Finding the biaxial strain in the (001) plane at which In2IBr (Cm) reaches a target density

Calculations with LDA in VASP are used to find the biaxial strain in the (001) plane at which the density of In2IBr (Cm) equals 5.742 g/cm³ to within 0.010 g/cm³. Only the settings -2, -1, 0, +1 and +2 % were available for the runs.

A first run is made at 0 % and gives 5.850 g/cm³. It is known that stretching a crystal usually lowers its density. With the present value too high, the next run therefore uses +2 %, which yields 5.738 g/cm³. This is within the tolerance, so the search ends here. Between the runs, interpolation places exactly 5.742 g/cm³ at about +1.93 %.